Matching a set value of density in a screen of crystals of space group I-4m2

The aim was to identify, among 11 crystals of space group I-4m2, a crystal whose density equals 3.8 g/cm³ to within 0.1 g/cm³. Calculations at the PBEsol level were run with Quantum ESPRESSO for one candidate at a time.

For all candidates, the mean atomic mass was known beforehand. The values are given below.

| candidate | mean atomic mass (u) |
|---|---|
| GaIn2Sb3 | 110.77 |
| AlIn2PN2 | 52.60 |
| Al4GaAs3N2 | 43.04 |
| Ga4InSb3As2 | 90.88 |
| GaIn2As3 | 87.35 |
| Si3GeC2 | 30.15 |
| AlIn2Sb2As | 95.84 |
| Al2CuAsS2 | 42.76 |
| Ti2SiSnO8 | 30.88 |
| YSc2InN4 | 43.71 |
| GaIn2P3 | 65.38 |

Earlier results for crystals of space group I-4m2 show that those with a higher mean atomic mass mostly have a higher density. This is used to guide the choice of candidates.

The search was started with AlIn2PN2. Its density was found to be 5.4 g/cm³.

The value exceeds the target. Accordingly, Si3GeC2, whose mean atomic mass is lower at 30.15 u, was calculated next and yielded 3.8 g/cm³.

The target of 3.8 g/cm³ is thus met within the tolerance, and the search is concluded after two runs.